### Which of the crystals of four elements meets the Debye temperature target

Using SevenNet-0 in SevenNet, candidates from 11 crystals of four elements are calculated in turn to find a Debye temperature of 273.4 K, within 7.0 K.

Earlier calculations give the mean nearest-neighbour distance of every candidate:

```
candidate            mean nearest-neighbour distance (Å)
Al3Co2CuRu2 (P2/m)                                 2.516
TaNbV2O10 (P4)                                     1.764
TiTaPb2O6 (Fm-3m)                                  2.187
NiRuSiGe (Pm)                                      2.402
NiPd2IrGe2 (P2_1/m)                                2.413
AlGaIn3P5 (C222_1)                                 2.481
Zr3Ti2NbN6 (C2/m)                                  2.186
Ba2NbInO6 (P4/mmm)                                 2.212
NbW2CN2 (Cm)                                       2.177
Ti4Ni3PtGe4 (P-43m)                                2.476
La2AlRuO6 (R-3)                                    2.037
```

Guide for the choice: in earlier results for crystals of four elements, mean nearest-neighbour distance and Debye temperature mostly move in opposite directions, a larger mean nearest-neighbour distance with a lower Debye temperature. TiTaPb2O6 is calculated first and gives 394.5 K. The value lies above the target. A larger mean nearest-neighbour distance is called for, and Ti4Ni3PtGe4, at 2.476 Å, gives 274.7 K. The search ends here, with this crystal as the answer.